We want the strain along [0001] under uniaxial stress that brings the volume per atom of Hg3Te2Se (P3m1) to 32.704 Å³, to within 0.020 Å³. Calculations with PBEsol in VASP are used to find it. Calculations are available only at the following settings: -3.6, -2.4, -1.2 and 0 %.

The first run, at -2.4 %, gives 32.388 Å³. The current value is too low. Since stretching a crystal usually gives it more volume, the next setting has to lie on the side that corrects this, which is 0 %. It gives 32.712 Å³.

With that, the target is reached within the tolerance and the workflow stops. Exactly 32.704 Å³ would correspond to about -0.06 %, interpolated between the runs.